At what share of P replaced by As is the band gap of InP (zinc blende) equal to 0.064 eV, within 0.030 eV? We answer with SCAN runs in VASP 6.6.1. Structures: relaxed with PBEsol before the calculations reported here. We may compute the crystal at 0, 25, 50, 75 and 100 % and at no other setting.

We begin at 100 % and obtain 0.000 eV. Since the first run sat at the end of the range and came out too low, the search can move in one direction only. Step: 50 %, giving 0.434 eV. Between 50 % and 100 % the result crosses the target, so the next setting is 75 %. It gives 0.166 eV. Neither 75 % nor 100 % is within the tolerance, although 0.064 eV lies between their results. Of the two, 100 % is closer, with 0.000 eV. Straight-line interpolation puts the target at about 90 %.